To establish the pressure at which the lattice parameter a of GaAlSb2 (P-4m2) equaled 4.3002 Å to within 0.0070 Å, a series of PBEsol calculations was run in VASP. Only the settings 0, 2, 4 and 6 GPa were available for the calculations.

The starting point was 0 GPa, with a result of 4.3460 Å.

The next step followed from the fact that pressure usually shortens the lattice parameters. Given that the value so far was too high, 2 GPa was evaluated and produced 4.2962 Å.

The result was accordingly accepted as matching the target of 4.3002 Å, and the search was stopped.

Interpolation between the runs indicated that exactly 4.3002 Å would be reached at about 1.84 GPa.